**Search over pressure for a target lattice parameter a in CuSn3 (C2/m)**

Below, the pressure is varied for CuSn3 (C2/m) until its lattice parameter a lies within 0.009 Å of 6.772 Å. The calculations were done in VASP 6.6.1 with PBEsol. Results can be looked up for the settings 0, 2, 4 and 6 GPa, but not for any intermediate setting.

The first run, at 4 GPa, gives 6.704 Å. We know that pressure usually shortens the lattice parameters. With the value too low, the next run uses 2 GPa and gives 6.752 Å. That moved in the right direction but fell short, so we go on to 0 GPa and get 6.796 Å. The search ends without a match. Between 0 GPa and 2 GPa the result crosses 6.772 Å, yet both miss the tolerance. 2 GPa comes closest, giving 6.752 Å. By linear interpolation, the target would be reached near 1.1 GPa.